**Band gap as a selection criterion for crystals of space group Pm that contain phosphorus**

Among 9 crystals of space group Pm that contain phosphorus, the one with a band gap of 1.268 eV, within 0.050 eV, is sought. The band gap is calculated with PBEsol in Quantum ESPRESSO for one candidate at a time. Values of formation energy from earlier calculations are given for each candidate in the following table.

```
candidate     formation energy (eV/atom)
AlGa7As5P3                        -0.357
Ga4SbAsP2                         -0.255
Al6AsP5                           -0.552
AlGaPN                            -0.472
GaInSbP                           -0.133
Ga6SbAsP4                         -0.307
AlInPBr                           -0.270
K2PNO6                            -1.589
NaLaZn2Cd2P4                      -0.505
```

Candidates are selected using a trend found in earlier results for crystals of space group Pm that contain phosphorus: those with a higher formation energy mostly have a smaller band gap.

A first calculation is made for GaInSbP, yielding 0.000 eV. A lower formation energy is sought in the next candidate because the last result lies below the target. This leads to Al6AsP5, with -0.552 eV/atom, which gives 1.261 eV. With this result inside the tolerance, the crystal is identified as the one sought, after two runs.